## Screening crystals of space group P4/mmm that contain gallium for a target bulk modulus

This search goes through 10 crystals of space group P4/mmm that contain gallium one at a time, calculating the bulk modulus with r2SCAN in the unnamed plane-wave code, until one reaches 125 GPa within 5 GPa. The table below gives the volume per atom of every candidate, taken from earlier calculations.

```
candidate   volume per atom (Å³)
ScAl2GaSb4                 24.27
Lu2Ga8Cu                   17.56
GaPd5P                     14.75
TiGa                       15.44
Sr2GaSbO6                  12.37
Sc3GaN4                    10.96
GaAlSb2                    23.56
Ga2Ru                      16.72
Ba2GaSbO6                  13.28
GaPb2SbO6                  12.52
```

As a guide: in earlier results for crystals of space group P4/mmm that contain gallium, a larger volume per atom usually came with a lower bulk modulus.

The first candidate is Ba2GaSbO6, and its bulk modulus comes out as 147 GPa. Above target, hence a candidate with a larger volume per atom: TiGa, with 15.44 Å³, giving 127 GPa. This is the crystal we were looking for, so the search stops here.